**Locating the thickness of a film with (010) faces at which CrMo (Cmmm) attains a given density of states near the Fermi level**

Using LDA in SIESTA 5.4.2, we determined the thickness of a film with (010) faces required for the density of states near the Fermi level of CrMo (Cmmm) to equal 0.84 states/eV per atom within 0.02 states/eV per atom. The structures were not relaxed in this step but had already been optimised with PBEsol. Runs are available at 6.4, 8.5, 10.7 and 12.8 Å and at no other settings.

The first calculation, at 10.7 Å, gave 0.96 states/eV per atom. With the value too high and only one run available, the direction was uncertain, so a second calculation was carried out at 12.8 Å. It gave 0.83 states/eV per atom. The result is within the tolerance, and no further runs were needed. In total the search took two runs.